**The mean nearest-neighbour distance of crystals that contain gold: a search for a given value**

To identify which of 10 crystals that contain gold reaches a mean nearest-neighbour distance of 2.3742 Å within 0.0200 Å, the mean nearest-neighbour distance is calculated candidate by candidate with BEEF-vdW as implemented in VASP. The mean atomic mass is already known for each candidate and is listed in the following table.

| candidate | structure | mean atomic mass (u) |
|---|---|---|
| HfAu2 | I4/mmm | 190.81 |
| NbAu2 | I4/mmm | 162.28 |
| Cu2AuPd6Sn3 | Pmmm | 109.89 |
| YAu2 | I4/mmm | 160.95 |
| Au4TeSe5 | I4/m | 131.03 |
| GaAuS2 | I-42d | 82.70 |
| ScAuO2 | R-3m | 68.48 |
| AuPt3 | I4/mmm | 195.55 |
| NiAu | CsCl type | 127.83 |
| ScAuTe2 | R-3m | 124.28 |

Earlier results indicate that, within crystals that contain gold, the mean nearest-neighbour distance mostly rises with the mean atomic mass: those with a higher mean atomic mass have a larger mean nearest-neighbour distance. The search was directed on this basis.

The first crystal examined is YAu2, and its mean nearest-neighbour distance is 3.0265 Å. To lower the result, a crystal with a lower mean atomic mass is selected: ScAuO2 (68.48 u). Its calculation yields 2.0996 Å. From a straight line through the last two points, the target is expected near a mean atomic mass of 95.87 u. Among those remaining, GaAuS2 (82.70 u) is nearest, and its calculation gives 2.3877 Å. This crystal is therefore the one that was sought, and the search was concluded after three runs.